We search 10 crystals that contain aluminium for a Debye temperature of 802.2 K, within 10.0 K, calculating one candidate at a time with rigid-ion Morse in LAMMPS.

The following table lists the mean atomic mass of each candidate, which is already available.

```
candidate    structure  mean atomic mass (u)
ScAlO3            C2/m                    24
ScAlO3            Imma                    24
MgZnAl4O8           Cm                    23
ScAl3O6            R32                    22
Al2O3             R-3c                    20
Al2O3              R3m                    20
CaTiAl2O6       P4/mmm                    24
SrAl2SnO6       P4/mmm                    36
MgSc3ZnAlO8        R3m                    27
Al4SnO8           C2/m                    27
```

Since earlier results for crystals that contain aluminium mostly pair a higher mean atomic mass with a lower Debye temperature, the candidates are chosen accordingly. A first calculation for ScAlO3 (C2/m) gives 724.6 K. The value is too low, so we turn to ScAl3O6, whose mean atomic mass is lower at 22 u. Its result is 807.2 K. This crystal satisfies the tolerance and is the one looked for, and the search concludes after two runs.